Which of 11 crystals of space group Pm has an effective electron mass of 0.4 mₑ, within 0.1 mₑ? We answer this by calculating one candidate at a time with PBE in SIESTA. All structures come from a preceding relaxation carried out with LDA. Earlier calculations already give the band gap for every candidate. These values are collected in the following table.

```
candidate	band gap (eV)
Zn5CdHg2Se8	0.7
Zn5Hg3S8	1.1
TiSi8SnC10	1.3
Na2H2SeO	2.4
HfSi5N8	3.0
HfSi4GeN8	2.9
Zn5CdHg2S8	1.4
ZrSi5N8	2.6
Si5PbN8	1.8
Zn5CdHg2Te8	0.8
Ta3NbO10	2.8
```

To guide the choice, we rely on a trend seen in earlier results for crystals of space group Pm: where the band gap is larger, the effective electron mass is mostly larger as well.

Run 1: Zn5CdHg2Te8, which gives 0.1 mₑ.

Too low. The next candidate should have a larger band gap, so we take TiSi8SnC10, whose band gap is 1.3 eV. Result: 0.4 mₑ.

This value matches the target of 0.4 mₑ, so the crystal is the one sought, and we stop here.